### ScRuP (P-62m): setting the strain normal to the plane through the choice of biaxial strain in the (0001) plane

I searched for the biaxial strain in the (0001) plane that gives ScRuP (P-62m) a strain normal to the plane of 1.573 %, accepting a deviation of 0.200 %. All runs used PBE with VASP 6.6.1. Please keep in mind that only -2, -1, +1 and +2 % can be computed. Intermediate settings are not accessible.

At +1 %, the calculation gives −0.736 %. Because a crystal that is stretched in a plane usually gets thinner across it, and the current value is too low, the appropriate next step is −1 %. The run there gives 0.818 %. Linearly, the target would be reached at about −2.0 %. The nearest setting available is −2 %, and it yields 1.672 %. With the result inside the tolerance, the search stops at this point.